**Looking for the biaxial strain in the (100) plane that gives MgZnO2 (Pmma) the wanted mean nearest-neighbour distance**

At which biaxial strain in the (100) plane does the mean nearest-neighbour distance of MgZnO2 (Pmma) come to 2.0329 Å, give or take 0.0040 Å? We answer this with MACE-MPA-0+D3(BJ) runs in MACE. The available settings are limited to -2, -1, 0, +1 and +2 %, and the answer must be sought among these.

The first run, at -1 %, gives 1.9732 Å. With the value too low and knowing that stretching a crystal usually moves its atoms apart, we step over to +1 %. That run gives 2.0136 Å. Going by a linear estimate, about +2.0 %. The nearest setting is +2 %, giving 2.0338 Å. Close enough to 2.0329 Å, so we're done.